**On the strain along [110] under uniaxial stress required for a given minimum direct gap in SiCO4 (I4_1md)**

At which strain along [110] under uniaxial stress does the minimum direct gap of SiCO4 (I4_1md) reach 6.73 eV, within 0.01 eV? This was determined by mBJ calculations in VASP. All calculations start from structures relaxed with r2SCAN. Runs can be carried out at -2.4, -1.2, 0, +1.2 and +2.4 % and at no other settings.

At 0 %, the initial calculation yields 6.67 eV. The value is too low. To establish which way to move, a further run is made at +1.2 %, with the result 6.62 eV. The last two runs, joined by a straight line, point to approximately -1.4 %. At -1.2 %, the closest available setting, the value is 6.71 eV. The last step went in the right direction but not far enough, so the next run is at -2.4 %, which gives 6.73 eV. The result is within the tolerance, so no further runs are needed. The search required four runs in total.

The table below lists each run described above, in the sequence in which it was performed.

| strain (%) | minimum direct gap (eV) |
|---|---|
| 0 | 6.67 |
| 1.2 | 6.62 |
| -1.2 | 6.71 |
| -2.4 | 6.73 |